Using PBEsol in VASP, we calculate the ionisation energy of 10 films that contain nitrogen one after the other until one of them comes within 0.10 eV of 4.92 eV.

The candidates and their mean nearest-neighbour distance, as known from earlier calculations, are these:

| candidate | crystal structure | film | mean nearest-neighbour distance (Å) |
|---|---|---|---|
| ScGaInN3(11-20) | P3m1 | 9.5 Å | 2.06 |
| Sc2AlIn3N6(010) | C2/m | 9.6 Å | 2.12 |
| Si2CN4(100) | Aea2 | 5.5 Å | 1.46 |
| Sc3AlN4(100) | I4/mmm | 6.6 Å | 2.11 |
| SiGeN2O(001) | P2_1 | 4.8 Å | 1.70 |
| GaAlN2(11-20) | P3m1 | 9.4 Å | 1.86 |
| AlGaPN(11-20) | P3m1 | 5.2 Å | 1.98 |
| CaMgC2N4(010) | C2/m | 5.2 Å | 1.47 |
| B4PN3(010) | Cm | 6.5 Å | 1.52 |
| Sc5InN6(100) | C2/m | 6.8 Å | 2.21 |

In films that contain nitrogen, as earlier results show, the ionisation energy mostly decreases as the mean nearest-neighbour distance becomes larger. This served as our guide in the search. The search begins with SiGeN2O(001). Its ionisation energy is 6.55 eV. The result is above the target. We therefore pick Sc2AlIn3N6(010), whose mean nearest-neighbour distance is larger at 2.12 Å, and obtain 4.01 eV. A linear estimate from the last two results gives a mean nearest-neighbour distance of about 1.97 Å. The closest remaining candidate is AlGaPN(11-20), at 1.98 Å. It gives 5.38 eV. The next candidate is chosen with a straight line through the last two results, which meets the target at a mean nearest-neighbour distance of about 2.03 Å. This is closest to ScGaInN3(11-20) (2.06 Å), which gives 4.53 eV. The search is stopped at this point. Taken together, the results and the search rule place the mean nearest-neighbour distance of the wanted crystal between 1.98 Å and 2.06 Å, with 4.92 eV as the aim. No untried candidate has a mean nearest-neighbour distance inside that interval. The nearest value we obtained was 4.53 eV, for ScGaInN3(11-20).